We look for the share of Y replaced by Sc at which YPtSb (half-Heusler) has a volume per atom of 21.27 Å³. A difference of 0.10 Å³ is allowed. The runs use PET-OMAD-S in UPET. The available settings are 0, 25, 50, 75 and 100 %. Runs at any other setting are not possible.

We begin with 50 % and obtain 22.09 Å³.
This is too high. One run does not show which way to go, so we try 75 %. It gives 21.54 Å³.
The step helped, but too little. A run further on, at 100 %, gives 20.95 Å³.
No setting meets the target. The target of 21.27 Å³ lies between the results for 75 % and 100 %, which are neighbours. Neither result is within the tolerance. The closest is 75 %, with 21.54 Å³. A straight line between the two results reaches 21.27 Å³ at about 86 %.